Search among films with (0001) faces for a wanted ionisation energy

This search went through 12 films with (0001) faces to find one with an ionisation energy of 5.371 eV, within 0.100 eV, with the ionisation energy obtained for each candidate in turn from PBEsol calculations in Quantum ESPRESSO. The mean nearest-neighbour distance of each candidate was already known from earlier calculations and is listed below.

```
candidate	crystal structure	film	mean nearest-neighbour distance (Å)
In2O3(0001)	R-3c	14.5 Å	2.09
TiZnO3(0001)	R-3	18.4 Å	1.89
Sn3N4(0001)	P6_3/m	3.4 Å	2.02
Y2O3(0001)	R-3c	12.4 Å	2.17
CdSnO3(0001)	R-3	5.0 Å	2.08
Ba9GaIn2N9(0001)	–	8 Å, In at the surface	2.32
LiNbO3(0001)	R-3	4.7 Å	1.90
Si3N4(0001)	P6_3/m	5.8 Å	1.66
Zr2HfS6(0001)	P-3m1	8.7 Å	2.54
SnO2(0001)	P3_121	8.3 Å	1.96
GaInO3(0001)	R-3	18.8 Å	1.99
MgTiO3(0001)	R-3	18.5 Å	1.89
```

Among films with (0001) faces, earlier results indicated that the ionisation energy was mostly lower where the mean nearest-neighbour distance was larger. The search was guided by this.

The first candidate was In2O3(0001), whose ionisation energy came out at 6.386 eV. With the result too high, we chose Ba9GaIn2N9(0001), whose mean nearest-neighbour distance of 2.32 Å was larger. Its calculation gave 3.101 eV. A linear estimate from the last two results placed the target near a mean nearest-neighbour distance of 2.16 Å. The closest remaining candidate was Y2O3(0001) (2.17 Å), which gave 3.452 eV. The search ended without a match. From the results so far and the rule that guided the search, the wanted crystal was expected to have a mean nearest-neighbour distance between 2.09 Å and 2.17 Å, but none of the untried candidates fell in that range. The closest result was that of In2O3(0001), at 6.386 eV.